A crystal with an effective hole mass of 1.599 mₑ within 0.060 mₑ is sought among 14 crystals of space group P3m1. The calculations, performed one candidate at a time, employ PBEsol in SIESTA.

The band gap of each candidate, known from earlier calculations, is listed below.

| candidate | band gap (eV) |
|---|---|
| MgZnCdS3 | 1.79 |
| MgCd5SeS5 | 1.11 |
| MgCdHgSe3 | 0.38 |
| Y2Sc3InN6 | 0.35 |
| AlBSbAs | 0.61 |
| Y4AlInN6 | 1.06 |
| Mg3HgTe2S2 | 0.62 |
| ZrSi3O8 | 4.99 |
| CaZn5O6 | 1.00 |
| SiC5 | 1.08 |
| Zn3HgSe2S2 | 0.90 |
| CdSnTeS | 0.45 |
| Mg3Zn2CdTe6 | 1.23 |
| Mg2Zn2SeS3 | 1.93 |

Earlier results for crystals of space group P3m1 show that those with a larger band gap mostly also have a larger effective hole mass. This tendency guides the choice of candidates.

1. Calculation of the effective hole mass of Mg3Zn2CdTe6, the first candidate, gives 0.340 mₑ.
2. With the result too low, ZrSi3O8 is selected for its larger band gap (4.99 eV). Its calculated value is 1.624 mₑ.

This crystal is therefore the one sought, and the search ends after two runs.